The goal is a density of 7.98 g/cm³, within 0.01 g/cm³, for TaNbO4 (Pmmm), and the setting we vary is the pressure. All runs use MACE-MPA-0 in MACE 0.3.16. Because runs can only be done at 0, 3, 6 and 9 GPa, the question has to be settled at one of these settings.

The first run, at 0 GPa, gives 7.70 g/cm³. Our current value is too low. Physics points the way here: pressure raises the density. Following that, we moved to 3 GPa and obtained 7.80 g/cm³. The linear estimate from the last two runs is about 8.4 GPa. The closest setting we can use is 9 GPa, which yields 7.98 g/cm³. This meets the tolerance, and the search is finished.